The volume per atom of AlGaInP3 (Cm) is to be brought to 22.626 Å³, within 0.050 Å³, by choosing the biaxial strain in the (100) plane. The calculations use tblite with GFN1-xTB. Calculations can be done at -1.6, -0.8, 0, +0.8 and +1.6 % and at no other setting.

At 0 %, the first run gives 23.072 Å³.

It is known that stretching a crystal usually gives it more volume. With the current value too high, the search continues at −1.6 %, which yields 22.617 Å³.

The result lies close enough to 22.626 Å³, so the search stops after two runs.